To find the biaxial strain in the (001) plane at which KSbS2 (C2/c) has a minimum direct gap of 1.697 eV, within 0.006 eV, a series of AM05 calculations was run in SIESTA. Runs can be performed at -0.75, 0, +0.75 and +1.5 %, and at no settings in between.

We start at 0 %, where the calculation yields 1.647 eV.

The first value lies below the target, but with only one point the direction is unclear. A second run at -0.75 % gives 1.615 eV.

A linear estimate from the last two results places the target near +1.17 %, so the next run is at +1.5 %, the closest available setting. It yields 1.708 eV.

As the target lies between the results for 0 % and +1.5 %, we choose +0.75 %, in between, and obtain 1.677 eV.

Both neighbouring settings, +0.75 % and +1.5 %, miss the tolerance, although the target of 1.697 eV lies between their results. The search therefore reports +1.5 % as the closest, with 1.708 eV. Interpolating linearly between the two results gives an estimate of about +1.23 %.